## Screening crystals that contain magnesium by mean nearest-neighbour distance

The target was a mean nearest-neighbour distance of 2.56 Å, within 0.03 Å, among 13 crystals that contain magnesium. Calculations used HSE06 in the unnamed plane-wave code, one candidate at a time. Known values of the mean atomic mass for the candidates were as follows.

```
candidate           mean atomic mass (u)
SrMg2As2 (P-3m1)                   57.21
BaMgF4 (Cmc2_1)                    39.60
MgCdS2 (P4/mmm)                    50.21
Mg5CdS6 (Cm)                       35.52
MgGaInSe4 (R3m)                    74.96
MgSiO3 (Cmcm)                      20.08
MgGaInS4 (R3m)                     48.16
MgCdPb2P4 (I-4)                    84.38
MgVO2 (C2/m)                       26.81
MgHg3Te4 (P-43m)                  142.06
Mg2Zn3TeSe4 (R3m)                  68.82
MgZn3Se4 (Cc)                      67.04
Mg2ZnSe2S (Cmc2_1)                 50.67
```

The search drew on earlier results for crystals that contain magnesium, in which a higher mean atomic mass mostly coincided with a larger mean nearest-neighbour distance.

For Mg2ZnSe2S, the first candidate, the result was 2.43 Å.

The result lay below the target. The next candidate, MgZn3Se4, had a higher mean atomic mass (67.04 u) and gave 2.48 Å.

A linear estimate from the last two results placed the target near a mean atomic mass of 93.23 u. The closest candidate left was MgCdPb2P4, at 84.38 u, which gave 2.57 Å.

This crystal met the target, so the search stopped here.